The task is to find, among 14 crystals with the half-Heusler structure that contain silicon, a crystal whose Young's modulus is 130 GPa within 7 GPa. Each candidate is calculated in turn with PBEsol, using VASP 6.6.1. Earlier calculations give the formation energy of each candidate:

| candidate | formation energy (eV/atom) |
|---|---|
| TaNiSi | -0.3772 |
| NbPtSi | -0.4246 |
| ZrPdSi | -0.8248 |
| NiSiGe | -0.3014 |
| NbNiSi | -0.4292 |
| NiMoSi | -0.0087 |
| HfCoSi | -0.6313 |
| VCoSi | -0.6120 |
| HfPtSi | -1.0549 |
| KAlSi | 0.3636 |
| TiPtSi | -0.9891 |
| VWSi | 0.5631 |
| ZrPtSi | -1.0679 |
| VPtSi | -0.4728 |

Among crystals with the half-Heusler structure that contain silicon, a higher formation energy mostly goes with a lower Young's modulus, as earlier results show. The search uses this to pick candidates.

Starting with ZrPtSi, the Young's modulus comes out as 179 GPa. Above the target: the next choice is HfCoSi, with a higher formation energy of -0.6313 eV/atom, giving 137 GPa. This is the crystal sought. It was found after two runs.